For Ge (diamond), the share of Ge replaced by Si that gives a density of 3.685 g/cm³ within 0.200 g/cm³ is determined with LDA, using GPAW. Runs are restricted to 0, 25, 50, 75 and 100 %.

At 100 %, a value of 2.361 g/cm³ is obtained in the first run.

50 % was chosen next and gave 3.993 g/cm³. It was selected because the first run, made at an extreme setting, gave a value that was too low, which leaves only the settings on one side.

The target lies between the results at 50 % and 100 %, so 75 % is run next. It gives 3.204 g/cm³.

3.685 g/cm³ is bracketed by the results for 50 % and 75 %, two neighbouring settings, but neither result is within the tolerance, so no setting is found. The nearest result, 3.993 g/cm³, was obtained for 50 %. Interpolation along a straight line between the two gives about 60 %.